### Which of the crystals of space group P-6m2 meets a target minimum optical phonon frequency

The aim is to find, among 12 crystals of space group P-6m2, one with a minimum optical phonon frequency of 27.9 cm⁻¹, give or take 2.0 cm⁻¹. Candidates are calculated one by one with r2SCAN+rVV10 in the unnamed plane-wave code. From previous calculations, the mean nearest-neighbour distance of every candidate is known. The table lists them.

\begin{tabular}{lr}
\hline
candidate & mean nearest-neighbour distance (Å) \\
\hline
NbReS4 & 2.43 \\
NbW3Se8 & 2.55 \\
CrMoS4 & 2.34 \\
WMoSe2S2 & 2.47 \\
MoTeSe & 2.63 \\
TiNbS4 & 2.46 \\
ScAlGa2O6 & 1.95 \\
NbWS4 & 2.44 \\
GaTlSeS & 2.53 \\
ZrWTe2S2 & 2.69 \\
ScAlIn2O6 & 2.00 \\
InSe & 2.64 \\
\hline
\end{tabular}

Earlier results for crystals of space group P-6m2 show that those with a larger mean nearest-neighbour distance mostly have a lower minimum optical phonon frequency, which helps guide the choice. For the first candidate, ZrWTe2S2, the calculated minimum optical phonon frequency is 21.8 cm⁻¹. Below target. Next is InSe, chosen for its smaller mean nearest-neighbour distance (2.64 Å), and it gives 18.2 cm⁻¹. Against the rule of thumb, InSe took the result further from the target. Clearly mean nearest-neighbour distance is not the whole story, and we continue. Since the value falls short, we turn to GaTlSeS, with a smaller mean nearest-neighbour distance of 2.53 Å. The result is 18.5 cm⁻¹. Since the value falls short, we turn to NbReS4, with a smaller mean nearest-neighbour distance of 2.43 Å. The result is 28.2 cm⁻¹. That is a match, which ends the search after four runs.